To find the pressure at which Co3NiSi8 (Pm-3m) has a mean nearest-neighbour distance of 2.3119 Å (within 0.0030 Å), calculations were run with PBE using SIESTA. The data set contains runs for 0, 4, 8, 12 and 16 GPa, and for no other settings.

Starting at 0 GPa, the calculation gives 2.3293 Å.

At this point the value is too high. The search continues on the side given by the fact that pressure usually brings the atoms closer together, which leads to 4 GPa and a result of 2.3127 Å. That lies close enough to the target of 2.3119 Å, so no further runs are needed.